## A worked example: setting the lattice parameter c of BaZnBO3F (P-6) through the share of Zn replaced by Mg

Here the aim is to adjust the share of Zn replaced by Mg until the lattice parameter c of BaZnBO3F (P-6) comes within 0.010 Å of 4.220 Å. Each run is a calculation with PBE in GPAW. The available settings are limited to 0, 33.3, 66.7 and 100 %, and the answer must be sought among these.

A first calculation is made at 0 %. The result is 4.355 Å. Since the first run sat at the edge of the available settings and its value was too high, the remaining settings all lie on one side. Of these, 66.7 % is tried next and gives 4.222 Å. This lies within the tolerance, and we stop the search at this point.